Here we search 12 films with (10-11) faces for an ionisation energy of 1.932 eV, allowing 0.200 eV either way. Every calculation is an r2SCAN run in VASP 6.6.1, made for one candidate before moving on. All geometries were taken from earlier relaxations with PBE. We begin with the band gap of each candidate, known from previous calculations and set out below.

| candidate | crystal structure | film | band gap (eV) |
|---|---|---|---|
| CaZn2Sb2(10-11) | P-3m1 | 6.9 Å | 0.8 |
| Lu2O3(10-11) | P-3m1 | 10.9 Å | 0.2 |
| BaAg2S2(10-11) | P-3m1 | 13.5 Å | 1.3 |
| Li2HfN2(10-11) | P-3m1 | 10.0 Å | 1.5 |
| MgSiO3(10-11) | R-3 | 8.0 Å | 3.8 |
| GeO2(10-11) | P3_221 | 10.5 Å | 1.4 |
| Rb2O(10-11) | R-3m | 18.2 Å | 0.5 |
| In2S3(10-11) | R-3c | 8.2 Å | 1.8 |
| NaSbO3(10-11) | R-3 | 9.0 Å | 2.3 |
| BaCd2As2(10-11) | P-3m1 | 10.6 Å | 1.0 |
| C(10-11) | P6_3/mmc | 4.8 Å, H-capped | 3.5 |
| K3P(10-11) | P6_3/mmc | 8.9 Å | 0.2 |

Earlier results for films with (10-11) faces show that those with a larger band gap mostly have a higher ionisation energy. We use this to guide the choice.

Take BaAg2S2(10-11) first. Its calculated ionisation energy is 4.967 eV. To bring the value down, we move to Lu2O3(10-11), whose band gap of 0.2 eV is smaller. Its result is 1.979 eV. This is the crystal we were looking for, so the search ends here.